## Which of the crystals of four elements comes closest to the wanted minimum direct gap

This search runs through 11 crystals of four elements to find a minimum direct gap of 3.10 eV, allowing 0.10 eV. Calculations with optB86b-vdW in VASP 6.6.1 are done for one crystal at a time. The structures used here are those obtained by relaxation with PBEsol. The table gives the known mean atomic mass for every candidate.

```
candidate    structure  mean atomic mass (u)
ScZn2Al3O8        R-3m                    27
GeSnSeS3            P1                    61
Na6WSiO8            P2                    30
BaCaTi2O6          R3m                    37
YAlInN3           P2_1                    45
Ca2ZrTiO6         I4/m                    32
Rb4PtSnBr12      P-3m1                    90
Ge2SnTe2Se          Cm                   100
TaNbAg2O6           R3                    59
Ga2In4As3P3         Cm                    76
SrCaTi2O6          R3m                    32
```

Previous results for crystals of four elements relate the two properties. Those with a higher mean atomic mass mostly have a smaller minimum direct gap, and this directs the choice.

BaCaTi2O6 is calculated first and gives a minimum direct gap of 2.30 eV. Since the value is too low, the search moves to a lower mean atomic mass. ScZn2Al3O8, with 27 u, gives 3.71 eV. Since the value is too high, the search moves to a higher mean atomic mass. Ca2ZrTiO6, with 32 u, gives 2.90 eV. This is too low, so a crystal with a lower mean atomic mass is next: Na6WSiO8, with 30 u. It gives 3.07 eV. The search is complete. This crystal is the one that was looked for.